This search asks which biaxial strain in the (001) plane gives Ta2O5 (Pmm2) an effective hole mass of 1.881 mₑ, within 0.006 mₑ. The calculations are done with r2SCAN in VASP. Runs can be done at -3, -2, -1 and 0 %, but not at any setting in between or beyond.

A first calculation at −3 % yields 1.921 mₑ. The value from the first run, taken at one end of the settings, is too high. Settings on one side are all that is left to try. Next comes −2 %, giving 1.884 mₑ. That falls close enough to 1.881 mₑ, and the search is done.